To find a crystal among 12 crystals of space group Cm with a Debye temperature of 342 K, within 10 K, the candidates were calculated one by one with SevenNet-0, using SevenNet 0.13.0. The volume per atom of each candidate was already known from earlier calculations and is listed below.

| candidate | volume per atom (Å³) |
|---|---|
| Mg2Zn3O5 | 12.36 |
| GaIn5As5P | 27.97 |
| TaVCdO6 | 13.12 |
| Ge6TeSe5 | 25.27 |
| Nb3W3C2N4 | 10.83 |
| Nb3SbO10 | 14.83 |
| Hf2Ti3NbN6 | 10.62 |
| Al2NiCu | 12.81 |
| TaBi2SbO8 | 14.16 |
| CrCo10W | 11.17 |
| Mg2Al3InO8 | 10.75 |
| MgCd4Se2S3 | 21.53 |

Earlier results for crystals of space group Cm showed that those with a larger volume per atom mostly had a lower Debye temperature, and this guided the choice of candidates.

For the first candidate, CrCo10W, the calculation gave a Debye temperature of 359 K. To bring the value down, the search moved to a larger volume per atom: Mg2Zn3O5, with 12.36 Å³, gave 447 K. For Mg2Zn3O5 the result went the wrong way, which showed that the volume per atom alone did not determine the outcome. The search was nevertheless continued. As the result lay above the target, Nb3SbO10 was taken next for its larger volume per atom of 14.83 Å³, and it gave 342 K. It was thus the crystal the search had aimed at, and no further candidates were examined.